The task in this entry is to find the pressure at which the mean nearest-neighbour distance of Ge2Sn4Te3Se3 (P2/m) comes to 2.939 Å, with a tolerance of 0.006 Å. I use r2SCAN in VASP. The available settings are limited to 0, 2, 4 and 8 GPa. No other settings can be run.

I start at 2 GPa and obtain 2.974 Å. Because pressure usually brings the atoms closer together, a value that is too high tells me which side to search. I choose 8 GPa and obtain 2.890 Å.

From the last two runs, a straight line points to about 4.5 GPa. At 4 GPa, the nearest available setting, the result is 2.943 Å. This meets the target of 2.939 Å within the tolerance, so no further run is needed.